The task: find the biaxial strain in its plane at which Sb2Te2Se (single layer) has a mean nearest-neighbour distance of 3.002 Å, within 0.001 Å. We calculate with revPBE in Quantum ESPRESSO 7.5. We treat the settings as a discrete list: 0, +0.5, +1 and +2 %. A run at any value outside this list is not possible.

Our first setting is 0 %. It gives 2.992 Å. The value so far is too low. Since stretching a crystal usually moves its atoms apart, we move to +1 %, which gives 3.002 Å. We are now within the tolerance, so no further run is needed. The search takes two runs in total.